### Search over pressure for a chosen mean nearest-neighbour distance of BaSrHfTiO6 (F-43m)

For BaSrHfTiO6 (F-43m), the pressure is sought at which the mean nearest-neighbour distance comes to 2.125 Å (within 0.004 Å). Calculations with PBEsol in GPAW 26.7.0 were used for this. It should be kept in mind that calculations are possible at 0, 5, 10, 15 and 20 GPa and at no other settings.

A first calculation was made at 20 GPa, giving 2.088 Å. The value so far is too low. Since pressure usually brings the atoms closer together, the next run uses 15 GPa, which gives 2.103 Å. A linear estimate from the last two runs puts the target at about 7.7 GPa. The closest setting available, 10 GPa, was used and gives 2.118 Å. The change was in the right direction but too small, so the next run was made further on, at 5 GPa. This gives 2.136 Å. Neither 5 GPa nor 10 GPa gives a result within tolerance, although the target of 2.125 Å lies between them and no setting exists in between. The nearer of the two is 10 GPa, at 2.118 Å. Interpolating linearly, the target would be reached at about 8.1 GPa.